**Finding the pressure that gives TaSbP2I2 (P-6m2) a chosen volume per atom**

The question is which pressure brings the volume per atom of TaSbP2I2 (P-6m2) to 25.8 Å³, within 0.1 Å³. Calculations with PBE+D3(BJ) in GPAW 26.7.0 answer it. The set of possible settings is limited to 0, 0.5, 1, 1.5 and 2 GPa.

Starting at 0.5 GPa yields 26.2 Å³. The value so far is too high. It is known that pressure lowers the volume per atom. This points to 1.5 GPa. The run there gave 25.6 Å³. A straight line through the last two results points to roughly 1.17 GPa. The next run uses 1 GPa, the nearest setting. It yields 25.9 Å³. This is close enough to 25.8 Å³. The search is complete.